Tuning the volume per atom of Ge3N4 (P31c) by strain along [0001] under uniaxial stress

For Ge3N4 (P31c), the question is which strain along [0001] under uniaxial stress gives a volume per atom of 12.61 Å³, with a tolerance of 0.01 Å³. The runs use PET-OMat-S+D3(BJ) in UPET. Calculations are available only at -1, 0, +1 and +2 %.

A first run at 0 % yields 12.55 Å³. So far the value is too low. It is known that stretching a crystal usually gives it more volume, and this points to +2 % as the next setting. The calculation there gives 12.68 Å³. A straight line through the last two runs reaches the target at about +0.9 %. The nearest available setting is +1 %, which gives 12.61 Å³. This meets the target of 12.61 Å³ within the tolerance, which ends the search.

The following table gives every run mentioned above, listed in the order they were made.

```
strain (%),volume per atom (Å³)
0,12.55
2,12.68
1,12.61
```